Setting the density of BaSrRu2O6 (P4/mmm) by varying the strain along [110] under uniaxial stress

Calculations with PBE in Quantum ESPRESSO 7.5 are used to find a strain along [110] under uniaxial stress for BaSrRu2O6 (P4/mmm). At that setting, the density should equal 6.700 g/cm³ within 0.006 g/cm³. Only the settings -2, -1, 0, +1 and +2 % can be computed. Values between them are not available.

We begin at 0 %. The result is 6.759 g/cm³. The current value is too high. We recall that stretching a crystal usually lowers its density. This points to +2 % as the next setting, and the calculation gives 6.697 g/cm³. The target of 6.700 g/cm³ is thus met. The search required two runs. By interpolation, the setting for exactly 6.700 g/cm³ is about +1.90 %.